**Searching crystals of three elements for a wanted maximum zone-centre phonon frequency without LO shift**

We search 8 crystals of three elements for a maximum zone-centre phonon frequency without LO shift of 699 cm⁻¹. The tolerance is 20 cm⁻¹. Candidates are calculated one at a time with MACE-MPA-0 in MACE.

The following table lists the volume per atom of the candidates. All values come from earlier calculations.

| candidate | volume per atom (Å³) |
|---|---|
| FeCoPt2 (I-4m2) | 13.83 |
| Si2N2O (Cmc2_1) | 12.20 |
| ZrTaSi4 (P2) | 15.28 |
| Mn3Cd2O5 (I4/mmm) | 12.50 |
| HfTiSe4 (I-4m2) | 25.44 |
| Na3AgO2 (R-3m) | 20.63 |
| CoNiCu2 (Pmmm) | 11.48 |
| VMnB2 (Amm2) | 8.57 |

Among crystals of three elements, a larger volume per atom mostly goes with a lower maximum zone-centre phonon frequency without LO shift. Earlier results show this. It guides which candidate to try next.

1. We start with Na3AgO2. The result is 468 cm⁻¹.
2. We are below the target. We pick a crystal with a smaller volume per atom. That is ZrTaSi4, with 15.28 Å³, and it gives 366 cm⁻¹.
3. This goes against the rule of thumb: ZrTaSi4 lies further from the target. The volume per atom alone does not decide the outcome. We go on. We are below the target. We pick a crystal with a smaller volume per atom. That is VMnB2, with 8.57 Å³, and it gives 704 cm⁻¹.

This is the crystal we wanted. No further candidates are needed.